The aim is to establish, by PBEsol calculations in GPAW 26.7.0, the biaxial strain in the (100) plane at which the density of Pb8TeSe7 (C2/m) equals 8.48 g/cm³ to within 0.01 g/cm³. Calculations can only be run at the following settings: -2, -1, 0, +1 and +2 %.

The initial run was made at 0 % and gave 8.40 g/cm³. With the current result too low, the search moves to -2 %, because stretching a crystal usually lowers its density. The new value is 8.56 g/cm³. Drawing a straight line through the two most recent results puts the target near -1.0 %. At -1 %, the closest available setting, the result is 8.48 g/cm³. The value falls within tolerance, which concludes the search after three runs.